For Ba6In2NF (Fm-3m), the task is to find the strain along [001] under uniaxial stress at which the volume per atom comes to 33.862 Å³, give or take 0.030 Å³. The runs were done with PET-MAD-S 1.6 in UPET. Since the calculations can only be done at -3.6, -2.4, -1.2 and 0 %, the question really comes down to which of these settings gets closest.

The first run, at -1.2 %, gives 34.175 Å³. The current result is too high, and stretching a crystal usually gives it more volume. Putting those two together, the next setting to try was -3.6 %. It gave 33.843 Å³. That is within the tolerance, so the search stops here.